**Tuning the lattice parameter a of ZnCd3Te4 (Cm) by share of Cd replaced by Mg**

The aim is to find the share of Cd replaced by Mg at which ZnCd3Te4 (Cm) has a lattice parameter a of 16.740 Å, within 0.002 Å. Method: PBEsol in VASP. Calculations can be done at 0, 33.3, 66.7 and 100 % and at no other setting.

The search starts at 33.3 %, with a result of 16.735 Å. That is too low, and one run does not show which way to go. A second run at 66.7 % gives 16.659 Å. The direction was wrong, so the next run is at 0 %, on the other side. It gives 16.739 Å. The result lies within the tolerance, so no further run is needed.